### Selecting one of the crystals that contain zinc by its band gap

Among 10 crystals that contain zinc, one was sought whose band gap came to 1.272 eV, to within 0.100 eV. The candidates were calculated one by one with LDA+U, using Quantum ESPRESSO 7.5.

Previous calculations supplied the mean nearest-neighbour distance of all candidates, which are set out in the following table.

| candidate | structure | mean nearest-neighbour distance (Å) |
|---|---|---|
| ZnO | wurtzite | 1.9512 |
| ZnAl2O4 | spinel | 1.9056 |
| MgZn3O4 | Pm | 1.9498 |
| MgZn3Se4 | P3m1 | 2.4280 |
| MgZnO2 | P4/mmm | 2.0963 |
| MgZnTe2 | P6_3mc | 2.6444 |
| MgZnO2 | R-3m | 2.0867 |
| Mg3ZnO4 | Pm-3m | 2.0898 |
| MgZnO2 | Pmmn | 2.0811 |
| MgZnAl4O8 | F-43m | 1.9067 |

Earlier results for crystals that contain zinc had shown that those with a larger mean nearest-neighbour distance mostly had a smaller band gap, and this guided the choice.

For ZnAl2O4, the first candidate, the band gap was 4.395 eV. The value lay above the target. The next candidate therefore had a larger mean nearest-neighbour distance: MgZnTe2, with 2.6444 Å, which gave 1.342 eV. With this, the crystal in question had been found, and the search concluded.